Using PBEsol in VASP, I searched for the strain along [11-20] under uniaxial stress that brings the product of resistivity and mean free path of NbB2 (P6/mmm) to 6.338 ×10⁻¹⁶ Ω m², within 0.030 ×10⁻¹⁶ Ω m². Runs can be done at -2, -1, 0, +1 and +2 % and at no other setting.

The search began at 0 %, with a result of 6.071 ×10⁻¹⁶ Ω m². The result lies below the target, but one run says nothing about the direction, so I added a run at -1 %. That gave 6.007 ×10⁻¹⁶ Ω m². This took the value further from the target. I went the other way, to +1 %, and got 6.176 ×10⁻¹⁶ Ω m². The last two runs put the target at about +2.9 % on a straight line. At +2 %, the nearest available setting, I got 6.338 ×10⁻¹⁶ Ω m². Since this lies within the tolerance, no further runs were needed. The search took four runs in total.

Here is the complete list of runs, in the sequence in which I made them:

```
strain (%)  resistivity × mean free path (×10⁻¹⁶ Ω m²)
0                                                6.071
-1                                               6.007
1                                                6.176
2                                                6.338
```